Looking for the right band gap among crystals that contain boron

Which of 11 crystals that contain boron has a band gap of 3.679 eV, within 0.200 eV? To find out, we calculate the band gap with r2SCAN+rVV10 in VASP, one candidate at a time. The atomic positions and cell shapes come from an earlier relaxation with r2SCAN. The mean atomic mass of every candidate is already known:

```
candidate          mean atomic mass (u)
Ga5BSb2N4 (P3m1)                   54.9
LaB2ClO4 (P-1)                     32.5
GaBN2 (P3m1)                       27.1
Ga5BAs2N4 (P3m1)                   47.1
CoRe2B2 (P4/mbm)                   90.6
MoB (Cmcm)                         53.4
Ga5BP2N4 (P3m1)                    39.8
Al5BN6 (P3m1)                      19.1
Al2In2BN5 (I-4m2)                  36.4
AgSiBO4 (I-4)                      30.1
BP (R-3m)                          20.9
```

The choice is guided by a pattern seen earlier in crystals that contain boron. Those whose mean atomic mass is higher mostly have a smaller band gap. MoB goes first, and its band gap comes out at 0.000 eV. That falls short of the target, which points to a lower mean atomic mass. The choice is Al5BN6, with a mean atomic mass of 19.1 u, and it comes out at 4.669 eV. On a straight line through the last two results, the target falls at a mean atomic mass of about 26.4 u. So we try GaBN2, the closest one left at 27.1 u, and get 3.760 eV. That settles it: this crystal is the one we were after.